Calculations with PBEsol in the unnamed code are used to establish the pressure that gives Al2O3 (corundum) a band gap of 6.45 eV, to within 0.07 eV. No settings other than -2, -1, 0, 0.9, 2.1, 4.5, 9, 15, 22.5 and 30 GPa are available for runs.

The first run, at 0 GPa, gives 6.03 eV. This is too low. Since one run does not show which direction to take, a second run is made at 0.9 GPa, giving 6.07 eV. From a straight line through the two latest points, the target is expected at about 9.45 GPa. A run at 9 GPa, the nearest possible setting, gives 6.45 eV. Agreement with the target within the tolerance is reached, and the search is closed, three runs having been made.